B4AsP2N (Amm2): finding the pressure that gives the wanted lattice parameter a

For B4AsP2N (Amm2), which pressure gives a lattice parameter a of 3.0609 Å? A result within 0.0030 Å counts. We find out with r2SCAN in VASP 6.6.1. Only a fixed set of settings can be run: 0, 4, 8 and 12 GPa.

The first try is at 0 GPa, and it gives 3.1282 Å. The last value was too high. Since pressure usually shortens the lattice parameters, the right move is toward 8 GPa. The result there is 3.0808 Å. From the last two runs, a linear estimate puts the target at about 11.4 GPa. We take 12 GPa, the closest available. It gives 3.0599 Å. The search ends here, after three runs, since this result meets the target within the tolerance.